We look among 11 crystals of three elements for one with a band gap of 5.516 eV, within 0.100 eV. The candidates are calculated one after the other with SCAN, using GPAW. The calculations use structures that had previously been relaxed with PBEsol. The candidates, with their known mean atomic mass, are listed in the following table.

<table>
<tr><th>candidate</th><th>structure</th><th>mean atomic mass (u)</th></tr>
<tr><td>Li4SiO4</td><td>P-1</td><td>13</td></tr>
<tr><td>MgZn2Te3</td><td>I-4m2</td><td>90</td></tr>
<tr><td>Ti2IrMo</td><td>Heusler</td><td>96</td></tr>
<tr><td>ScGaO3</td><td>P3m1</td><td>33</td></tr>
<tr><td>LiGe2N3</td><td>Cmc2_1</td><td>32</td></tr>
<tr><td>Sc2InN3</td><td>P-3m1</td><td>41</td></tr>
<tr><td>NbWMo</td><td>I4mm</td><td>124</td></tr>
<tr><td>NbVO4</td><td>Cmmm</td><td>35</td></tr>
<tr><td>Mg2CdS3</td><td>I-4m2</td><td>43</td></tr>
<tr><td>TaAl2Ni</td><td>I-4m2</td><td>73</td></tr>
<tr><td>Pb4SeS3</td><td>Pm-3m</td><td>125</td></tr>
</table>

Since earlier results for crystals of three elements show the band gap mostly to be smaller when the mean atomic mass is higher, the candidates are chosen with this in mind.

We start with Mg2CdS3. Its band gap is 2.995 eV. As the result lies below the target, the next choice is Li4SiO4, with a lower mean atomic mass of 13 u. It gives 5.464 eV. The result fits the target, so this is the crystal in question. In all, two runs were made.